## Searching among crystals that contain aluminium for a target band gap

Among 16 crystals that contain aluminium, one is sought with a band gap of 1.17 eV, within 0.20 eV. Since each band gap must be calculated with HSE06 in the unnamed plane-wave code, the candidates are taken one by one. The crystal structures had been relaxed with PBEsol before these calculations. Each candidate's mean atomic mass is available beforehand and is shown in the table.

```
candidate     structure  mean atomic mass (u)
AlFe2Sn         Heusler                  64.3
YScAl2O6          I-42m                  28.4
ScAl2InN4          P3m1                  33.7
ScAlIn4As6         P3m1                  81.7
AlInBAs3           Imm2                  62.9
AlFe3             Fm-3m                  48.6
ScAlInAs3          Imm2                  68.6
Al2In3SbP4           Cm                  64.4
La2AlBiO6        P4/mmm                  61.0
AlGaO3               Cm                  28.9
Al4Sb3As          P-43m                  68.5
AlNi3        Cu3Au type                  50.8
ScAlGa2O6            P1                  30.7
Al3GaIn2P6           Cm                  47.2
AlGa2InAsP3          Cm                  56.1
Al2GaInN4         P-42m                  36.8
```

Since earlier results for crystals that contain aluminium show that a higher mean atomic mass mostly comes with a smaller band gap, the candidates are chosen with this in mind. The first candidate is Al3GaIn2P6, and its band gap comes out as 2.13 eV. Since the value lies above the target, AlGa2InAsP3 follows, with its higher mean atomic mass of 56.1 u. It yields 2.02 eV. This is too high, so a crystal with a higher mean atomic mass is chosen next: Al2In3SbP4, with a mean atomic mass of 64.4 u. It gives 1.59 eV. From the last two results, a linear estimate places the target near a mean atomic mass of 72.5 u. ScAlInAs3, with 68.6 u, is the nearest candidate left and gives 1.73 eV. Against expectation, the result for ScAlInAs3 is further from the target than before. Other factors besides the mean atomic mass must play a role. We continue. Since the value lies above the target, ScAlIn4As6 follows, with its higher mean atomic mass of 81.7 u. It yields 1.18 eV. This agrees with the target of 1.17 eV within the tolerance, which identifies the crystal sought after five runs.